The task is to find the strain along [111] under uniaxial stress at which TiPtGe (half-Heusler) has a density of 10.00 g/cm³, within 0.01 g/cm³. The calculations are carried out with r2SCAN in VASP. The runs are restricted to -1, 0, +1 and +2 %, and no other settings can be used.

The first run, at 0 %, gives 9.95 g/cm³.

The current value is too low, and stretching a crystal usually lowers its density. This points towards -1 %, where the result is 10.00 g/cm³.

That is within the tolerance, so the search finishes after two runs.